At which biaxial strain in the (010) plane does the in-plane stress of Si3Ge3SnC (Cm) come to −1.207 GPa, within 0.200 GPa? Calculations with GFN1-xTB in tblite answer this. Runs are possible at -1.5, -0.75, +0.75 and +1.5 % and at no other setting.

The search begins at −1.5 %. The result is −2.335 GPa. With the result too low, the choice of the next setting follows from the fact that more stretching needs more tensile stress. Running +0.75 % gives 1.136 GPa.

The straight line through the last two points crosses the target at about −0.77 %. Running at −0.75 %, the closest available setting, gives −1.164 GPa. That is within the accepted range of the target, so the search finishes here.